We look for a crystal among 13 crystals that contain tungsten whose formation energy is −0.21 eV/atom, to within 0.03 eV/atom. Each candidate is calculated in turn with AM05, using VASP.

To guide the choice, the table below gives the known mean atomic mass of every candidate.

```
candidate,structure,mean atomic mass (u)
Ta2WCN2,Pm,97.6
W2Si,I4/mcm,131.9
TaWMo2Si8,I-4m2,65.1
W5Mo3,R32,150.9
W2Si3Ge,Amm2,87.4
WMoSi4,P2,65.4
Ta3NbWMo3,Cmm2,138.4
Ti3W5,R32,132.9
Ga12W,Im-3,78.5
WC2,P6_222,69.3
Ta3W5,Pmmm,182.8
TiWMo2Si8,I-4m2,54.0
NbWMo2Si8,I-4m2,57.8
```

The choice of candidates is guided by earlier results for crystals that contain tungsten, in which a higher mean atomic mass mostly came with a higher formation energy. For TaWMo2Si8, the first crystal calculated, the result is −0.59 eV/atom. That is below the target, so we choose Ta2WCN2, whose mean atomic mass of 97.6 u is higher. It gives −0.69 eV/atom. The step to Ta2WCN2 increased the distance to the target. Clearly the mean atomic mass does not account for everything, so we continue. To bring the value up, we go to a higher mean atomic mass. The candidate Ti3W5, at 132.9 u, gives 0.07 eV/atom. From a linear estimate through the last two results, the target lies near a mean atomic mass of 119.9 u. The closest remaining candidate is W2Si, at 131.9 u, which gives −0.22 eV/atom. This crystal is the one sought, and the search ends with four runs in total.